At what strain along [010] under uniaxial stress does the minimum direct gap of Al8AsP7 (Pmm2) come to 1.463 eV, within 0.007 eV? To find out, calculations were run with PBE in VASP. Calculations are available only at the settings -1, 0, +1 and +2 %.

Starting at +2 %, the calculation produces 1.407 eV.

The result of the first run, made at an end of the range, is too low. Only settings on one side are left, and 0 % comes next, giving 1.519 eV.

A linear estimate from the last two results places the target near +1.0 %. The closest setting that can be used is +1 %, and it yields 1.468 eV.

Since this value is within the tolerance of the target value, no further runs are needed.

The following table summarizes every run in the order in which it was performed.

```
strain (%),minimum direct gap (eV)
2,1.407
0,1.519
1,1.468
```